# The biaxial strain in the (11-20) plane at which B2PN (R3m) attains a specified mean nearest-neighbour distance

For B2PN (R3m), the question is which biaxial strain in the (11-20) plane yields a mean nearest-neighbour distance of 1.6914 Å, within 0.0010 Å. The answer is sought through PBEsol calculations performed with VASP. Results can be obtained at -0.8, 0, +0.8 and +1.6 %. Intermediate or additional settings are not available.

The first run, at -0.8 %, gives 1.6711 Å. At this stage the result is too low. It is known that stretching a crystal usually moves its atoms apart. The search therefore moves to +0.8 %, where the value is 1.6882 Å. The direction was correct, though the step was too small. At +1.6 %, further on, the value is 1.6918 Å. This meets the target within the tolerance. The search concludes after three runs. An interpolation between the runs places the exact value of 1.6914 Å at approximately +1.511 %.